Search for the biaxial strain in the (001) plane at which ZrO2 (P4_2/nmc) reaches a set density

Using MACE with MACE-MPA-0, I determine at which biaxial strain in the (001) plane the density of ZrO2 (P4_2/nmc) is 5.963 g/cm³, to within 0.020 g/cm³. The protocol allows runs at -2, -1, 0, +1 and +2 % and at no other settings.

I start at 0 %. The result is 5.799 g/cm³. The last run left the value too low. Given that stretching a crystal usually lowers its density, the next setting should be -1 %. With it I get 5.887 g/cm³. From a straight line through the last two results, I expect the target near -1.9 %. At -2 %, the nearest setting I can use, the result is 5.972 g/cm³. With this the target is met, and I close the search after three runs.